At which pressure does the lattice parameter c of AlN (wurtzite) reach 4.899 Å, within 0.004 Å? We answered this with calculations using PBEsol in Quantum ESPRESSO 7.5. Calculations are available only at 0, 2.5, 5 and 10 GPa, so the answer is limited to these settings.

Starting at 0 GPa, we obtain 4.989 Å. Given that pressure usually shortens the lattice parameters, a value that is too high points toward 2.5 GPa, and the run there gave 4.966 Å. By a linear estimate from the last two results the target lies near 9.8 GPa, so the next run was at 10 GPa, the closest available, giving 4.902 Å. The target is reached at 10 GPa, with a value of 4.902 Å, after three runs.